The question addressed by these AM05 calculations in VASP is at which pressure the band gap of HfCdB2O6 (R-3) equals 4.163 eV, within a tolerance of 0.010 eV. All crystals were first relaxed with PBEsol, and the calculations were then performed on the relaxed structures. Only the settings 0, 1.5, 3, 4.5 and 6 GPa were available for the runs.

Starting from 0 GPa, the first result is 3.969 eV. The opening run sat at one end of the available settings, and the value it produced was too low. The remaining candidates all lie on one side, so 1.5 GPa comes next. Its result is 4.049 eV.

According to a straight line through the previous two runs, the target lies at about 3.6 GPa. At 3 GPa, the setting closest to this, the calculation gives 4.124 eV. The last step brought the value closer but not far enough, so 4.5 GPa is tried next, with a result of 4.194 eV. Both neighbouring settings, 3 GPa and 4.5 GPa, miss the tolerance, although the target of 4.163 eV lies between their results. The search therefore reports 4.5 GPa as the closest, with 4.194 eV. Interpolating linearly between the two results gives an estimate of about 3.8 GPa.